For AlInCu2O4 (R-3m), the band gap is to reach 0.775 eV, within 0.010 eV. The strain along [0001] under uniaxial stress needed for this is found with LDA+U calculations in SIESTA. The structures used here come from an earlier relaxation with PBEsol. Values can be obtained at 0, +1, +2 and +3 %, but not in between.

A first run is made at +2 %. The result is 0.836 eV. This is above the target. A second run, at +1 %, is needed to find the direction. It gives 0.902 eV. A straight line through the last two points crosses the target at about +2.9 %. The run at +3 %, the nearest setting, gives 0.773 eV. This meets the target of 0.775 eV within the tolerance. The search is complete.